**Identification of a crystal with a target band gap among crystals that contain aluminium**

Which of the 11 crystals that contain aluminium has a band gap of 5.8 eV? A result within 0.2 eV is accepted, and the band gap is obtained for each candidate separately from PBE+D3 calculations in GPAW. The calculations were performed on structures previously relaxed with r2SCAN. The search is guided by the mean atomic mass, which is known for each candidate and given in the table below.

| candidate | structure | mean atomic mass (u) |
|---|---|---|
| Al2GaSb2As | Imm2 | 74 |
| AlGa2In3Sb6 | C222 | 103 |
| AlPO4 | I-4 | 20 |
| AlIn2AsP2 | Cm | 66 |
| AlPO4 | P3_121 | 20 |
| LaLuAl2O6 | R32 | 46 |
| AlCuO2 | P3m1 | 31 |
| LaAl2BiO6 | R32 | 50 |
| Al4SbP3 | Amm2 | 40 |
| GaAlSb2 | Pmc2_1 | 85 |
| Al2In4Sb3N3 | Cm | 77 |

The selection is guided by earlier results for crystals that contain aluminium, in which a higher mean atomic mass mostly accompanies a smaller band gap.

For Al2GaSb2As, taken first, the band gap comes out as 0.6 eV.

A value below the target calls for a crystal with a lower mean atomic mass. The choice falls on AlPO4 (I-4) (20 u), which yields 5.9 eV.

This result is within the tolerance of the target, so the search among the crystals is complete.